Determination of the shear strain between [1-100] and [0001] at which Co3Cu (P-6m2) attains a prescribed mean nearest-neighbour distance

The following question is considered: at which shear strain between [1-100] and [0001] is a mean nearest-neighbour distance of 2.4462 Å obtained for Co3Cu (P-6m2), within 0.0009 Å? It is answered by calculations with MACE-MPA-0 in MACE 0.3.16. The settings open to calculation are restricted to 0, +1.12, +2.25 and +3.38 %.

A first calculation is made at +1.12 %, giving 2.4592 Å. This exceeds the target, but one run alone does not reveal how the value responds to the setting. A second run at +2.25 % gives 2.4528 Å. From a straight line through the two most recent results, the target is expected at about +3.4 %. At +3.38 %, the closest setting available, 2.4467 Å is obtained. Since this falls within the tolerance, the search is complete, three runs having been made.